### Screening films with (100) faces by ionisation energy

Using PBE+D3(BJ) in CP2K 2026.2, I calculate the ionisation energy of 9 films with (100) faces one at a time until one gives 6.055 eV within 0.090 eV. I used structures that had been relaxed beforehand with r2SCAN.

The table gives the band gap of each candidate, taken from earlier calculations.

| candidate | crystal structure | film | band gap (eV) |
|---|---|---|---|
| AlGa2Sb2As(100) | Imm2 | 4.3 Å | 0.9 |
| BaCdPF(100) | P4/nmm | 13.1 Å | 1.1 |
| AlGa4As5(100) | Imm2 | 8.1 Å | 1.1 |
| Mg2Ge3O8(100) | C2/m | 4.9 Å | 3.1 |
| Ca4P2O(100) | I4/mmm | 4.5 Å | 1.3 |
| Al4GaP5(100) | Imm2 | 7.8 Å | 1.5 |
| GaAlN2(100) | P-4m2 | 11.0 Å | 2.0 |
| AlGa2N3(100) | Imm2 | 6.3 Å | 1.9 |
| SrBiClO2(100) | Cmcm | 5.7 Å | 2.2 |

Earlier results for films with (100) faces show that those with a larger band gap mostly have a higher ionisation energy. I used this to choose among the candidates.

1. The first candidate is Al4GaP5(100), with an ionisation energy of 5.703 eV.
2. That is too low, so I take a crystal with a larger band gap next: AlGa2N3(100), with 1.9 eV. It gives 5.682 eV.
3. The result for AlGa2N3(100) moved away from the target, against the rule of thumb, so the band gap is not all that counts. I continue the search. Since the value is below the target, I choose SrBiClO2(100), whose band gap is larger at 2.2 eV. Its result is 6.004 eV.

It matches the target of 6.055 eV, so the search ends with this crystal.